Selection of a crystal from crystals of space group Cmm2 for a set band gap

Among 8 crystals of space group Cmm2, a crystal with a band gap of 1.6 eV, to within 0.1 eV, was sought. Candidates were calculated one after another with SCAN, using VASP 6.6.1.

For each candidate, the formation energy obtained in earlier calculations is listed in the table that follows.

```
candidate,formation energy (eV/atom)
Nb2MoO8,-2.519
Ta2WMoSi8,-0.346
Si5Ge3,0.018
Ta2MoO8,-2.721
V2MoO8,-2.319
Hf2WMoSi8,-0.293
TaAu3Te2S2,-0.384
Si5Sn2C,0.379
```

Earlier work on crystals of space group Cmm2 had shown a general tendency for a higher formation energy to accompany a smaller band gap, and the search followed this tendency.

For Hf2WMoSi8, the first candidate, the calculated band gap was 0.0 eV. As the value fell short of the target, the next candidate was Ta2MoO8, whose formation energy was lower at −2.721 eV/atom. The result was 1.6 eV. This result identified the crystal that had been sought, after two runs.